Screening crystals of four elements for a specified effective hole mass

Of 9 crystals of four elements, which reaches an effective hole mass of 0.8 mₑ, within 0.1 mₑ? Calculations with mBJ in VASP 6.6.1 answer this, one candidate at a time. All calculations used structures relaxed earlier with PBE. The minimum direct gap of each candidate, known from earlier calculations, is listed below.

```
candidate    structure  minimum direct gap (eV)
Ga6SbAs4P           R3                      1.1
YSc2Al2N5         C2/m                      2.4
Mg2GeSnO6           R3                      4.8
Mg5TeSe2S2       I-4m2                      3.2
HfSiN2O             Cm                      4.6
Li2AlGaGe2         R3m                      0.5
ZnBeTeSe          P3m1                      2.0
In2CdTe2Se2         C2                      1.5
ZrTiGe2O6         I4mm                      3.3
```

Earlier results for crystals of four elements show that a larger minimum direct gap mostly goes with a larger effective hole mass. This guides the choice of candidates.

1. The first candidate is Ga6SbAs4P, with an effective hole mass of 0.2 mₑ.
2. The value lies below the target, so ZnBeTeSe is chosen for its larger minimum direct gap, 2.0 eV. It yields 0.4 mₑ.
3. Drawing a straight line through the two most recent results points to a minimum direct gap of roughly 3.8 eV. Among the candidates left, ZrTiGe2O6 lies closest, at 3.3 eV, and its calculation returned 0.9 mₑ.

That is close enough to the target, and this crystal is the one looked for.